Effect of biaxial strain in the (110) plane on the density of GeS2 (I-42d)

Sought here is the biaxial strain in the (110) plane at which GeS2 (I-42d) attains a density of 3.12 g/cm³, within 0.01 g/cm³, as calculated with HISS in the unnamed plane-wave code. For this search, the permitted settings are -1.2, 0, +1.2 and +2.4 % and no others.

With the first setting, 0 %, the value is 3.16 g/cm³. Because stretching a crystal usually lowers its density, a value that is too high calls for a move toward +2.4 %. The run there gives 3.08 g/cm³.

A straight line through the last two runs reaches the target at about +1.2 %. The nearest available setting is +1.2 %, which gives 3.12 g/cm³. This lies within the tolerance, and the search ends here.